For Rb2NiTe2 (Immm), we searched for the strain along [010] under uniaxial stress that brings the volume per atom to 33.36 Å³, allowing a deviation of 0.04 Å³, using AM05 as implemented in SIESTA. Runs are available at -2, -1, 0, +1 and +2 % and at no other settings.

Our first calculation was done at 0 %. It yields 33.55 Å³. The value so far is too high. Since stretching a crystal usually gives it more volume, the next run moved to -1 %, which gave 33.35 Å³. This meets the target of 33.36 Å³ within the tolerance, which concludes the search.